**Searching among mercury-doped crystals for a given substitution energy**

We now seek, among 14 mercury-doped crystals, a crystal with a substitution energy of 6.855 eV, allowing 0.200 eV. The substitution energy is obtained with MACE-MPA-0 in MACE for one candidate after another.

Previous calculations provide the distance to the site's neighbours for all candidates. They are shown in the table that follows.

| candidate | crystal structure | defect | mean distance to neighbours (Å) |
|---|---|---|---|
| Al4GaInN6 | P3m1 | Hg-doped, cell of 36 atoms | 2.25 |
| Al2GaN3 | P3m1 | Hg-doped, cell of 48 atoms | 2.18 |
| GaInP2 | R3m | Hg-doped, cell of 32 atoms | 2.54 |
| Li8AlGa3Rh4 | P-43m | Hg-doped, cell of 32 atoms | 2.73 |
| GaAs | zinc blende | Hg-doped, cell of 32 atoms | 2.62 |
| MgZnCd4S6 | P3m1 | Hg-doped, cell of 48 atoms | 2.58 |
| LiCdC12 | P6/mmm | Hg-doped, cell of 56 atoms | 4.05 |
| ScAl2N3 | P6_3mc | Hg-doped, cell of 36 atoms | 2.22 |
| GaPt6Bi | P4/mmm | Hg-doped, cell of 32 atoms | 2.88 |
| AlCuGeSe4 | I-4 | Hg-doped, cell of 35 atoms | 2.68 |
| GaCuSe2 | I-42d | Hg-doped, cell of 32 atoms | 2.68 |
| CsCdF3 | cubic perovskite | Hg-doped, cell of 35 atoms | 2.34 |
| Sc2GeTe4 | – | Hg-doped, sheet, cell of 28 atoms | 3.39 |
| Na2Be2O3 | P2_1/c | Hg-doped, cell of 28 atoms | 2.44 |

Within mercury-doped crystals, earlier results show a larger distance to the site's neighbours mostly paired with a lower substitution energy, and this is what guides the choice here. The first candidate is Hg-doped CsCdF3, whose substitution energy comes out as 2.298 eV. To bring the value up, we move to a smaller distance to the site's neighbours and take Hg-doped Al2GaN3, at 2.18 Å. The calculation gives 6.723 eV. The calculation for Hg-doped Al2GaN3 gives 6.723 eV, which meets the target. In all, two runs were needed.